## Control of lattice parameter b in HfO2 (Pca2_1) by pressure

This section searches for the pressure that gives HfO2 (Pca2_1) a lattice parameter b of 5.0089 Å, with a tolerance of 0.0030 Å. All runs use r2SCAN, as implemented in VASP. Calculations are available only at 0, 2.5, 5, 7.5 and 10 GPa.

At 5 GPa, the first run yields 4.9771 Å. The value so far is too low. Since pressure usually shortens the lattice parameters, the next setting is 2.5 GPa, which gives 4.9926 Å. A straight line through the last two runs reaches the target at about −0.1 GPa. The nearest available setting is 0 GPa, which gives 5.0084 Å. The result lies within the tolerance, so the search stops here.